Task: among 11 films that contain aluminium, find one with a surface energy of 1.081 J/m², within 0.050 J/m². Each candidate is calculated in turn with PBE+D3(BJ) in CP2K.

The table below gives the mean nearest-neighbour distance for each candidate. The values come from earlier calculations.

| candidate | crystal structure | film | mean nearest-neighbour distance (Å) |
|---|---|---|---|
| AlGaInSb3(11-20) | P3m1 | 6.6 Å | 2.704 |
| AlAs(110) | zinc blende | 8.1 Å | 2.446 |
| Al3Ag(010) | C2/m | 8.9 Å | 2.726 |
| Al2GaB3P3N3(10-10) | P31m | 9.6 Å | 1.720 |
| Al3CuAg(11-20) | P3m1 | 8.4 Å | 2.522 |
| Al2GaN3(010) | Imm2 | 4.7 Å | 1.837 |
| Al2AsP(11-20) | R3m | 9.9 Å | 2.370 |
| AlGa2In3As3P3(10-10) | P31m | 18.5 Å | 2.459 |
| Al2GaAs2P(010) | Imm2 | 18.0 Å | 2.392 |
| AlGaBiAs(11-20) | R3m | 10.8 Å | 2.541 |
| AlGaO3(0001) | R-3 | 8.8 Å | 1.870 |

For films that contain aluminium, those with a larger mean nearest-neighbour distance mostly have a lower surface energy. This guides the choice.

The calculation for AlAs(110) comes first. It gives a surface energy of 0.966 J/m². Too low. Next is Al2GaAs2P(010), whose mean nearest-neighbour distance is smaller (2.392 Å). The result is 1.011 J/m². The result is below the target. We pick a crystal with a smaller mean nearest-neighbour distance. This is Al2AsP(11-20), at 2.370 Å. It gives 1.065 J/m². So this is the crystal we wanted. It meets 1.081 J/m².